We search 12 crystals that contain aluminium for a formation energy of -1.068 eV/atom, within 0.040 eV/atom, calculating one candidate at a time with PET-OMAD-S in UPET 0.3.1. From earlier calculations, the mean nearest-neighbour distance of each candidate is already known, and the values are listed below.

| candidate | structure | mean nearest-neighbour distance (Å) |
|---|---|---|
| Al3B3PN5 | Amm2 | 1.620 |
| Al6SbAs4P | P3m1 | 2.456 |
| Al3In3Sb5N | Pm | 2.476 |
| Hf4ZnAl6Ag | C2/m | 2.730 |
| AlIn4As5 | Cm | 2.565 |
| AlGa2In5P8 | Pm | 2.428 |
| Al2InP3 | Imm2 | 2.391 |
| Zr2HfAlN | Cmcm | 2.366 |
| Nb3Al3N8 | R-3m | 1.972 |
| YAl4N5 | Immm | 2.031 |
| Al3B3AsN5 | Amm2 | 1.638 |
| Al3Ga2In2Sb7 | I-4m2 | 2.685 |

Among crystals that contain aluminium, a larger mean nearest-neighbour distance has mostly gone together with a higher formation energy in earlier results. This trend, which we apply only within crystals that contain aluminium, guides our choice. For the first candidate, Al6SbAs4P, the calculation gives -0.374 eV/atom. The value is too high. A smaller mean nearest-neighbour distance should help, so we take Nb3Al3N8, whose mean nearest-neighbour distance is 1.972 Å, and obtain -1.066 eV/atom. The search is thus finished after two runs, since this crystal is the one we set out to find.